This search asks which pressure gives TiH2 (fluorite) a density of 3.88 g/cm³, with a tolerance of 0.01 g/cm³. The answer comes from a series of calculations with PBE in VASP. Only 0, 2, 4 and 6 GPa are available as settings for the runs, and any answer must be chosen from among them.

A first run at 0 GPa gives us 3.83 g/cm³.

Since the result so far is too low and since pressure raises the density, the sensible next step is 2 GPa. Running it gives 3.88 g/cm³. This is close enough to 3.88 g/cm³ to count as a match, so no further runs are needed. In total we made two runs.